One candidate at a time, HSE06 calculations in VASP give the minimum direct gap of 12 crystals that contain aluminium, until one reaches 1.410 eV within 0.100 eV. Before these calculations, all structures had been relaxed with PBEsol.

For all candidates, the mean atomic mass is known beforehand:

| candidate | structure | mean atomic mass (u) |
|---|---|---|
| ScAl2InN4 | P2/m | 33.72 |
| Sc4Al2GaInN8 | Cmmm | 33.15 |
| ScAl2InN4 | P3m1 | 33.72 |
| Al4SbAs2P | Pm | 51.31 |
| AlTlCO | P6_3mc | 64.84 |
| ScAlO3 | C2/m | 23.99 |
| Al2BAs3 | Imm2 | 48.26 |
| Y6AlInN8 | P-42m | 49.21 |
| LiAlS2 | P3m1 | 24.51 |
| ScZnAlC2 | P-4m2 | 32.27 |
| AlIn2Sb2P | Imm2 | 88.52 |
| ScAl2N3 | I-4m2 | 23.49 |

The choice of candidate follows a trend from earlier results for crystals that contain aluminium: where the mean atomic mass is higher, the minimum direct gap is mostly smaller. The search starts with Al2BAs3, which gives 1.750 eV. The result lies above the target. Next is Al4SbAs2P, whose mean atomic mass of 51.31 u is higher, and the calculation gives 1.467 eV. That is within the tolerance, which ends the search with this crystal.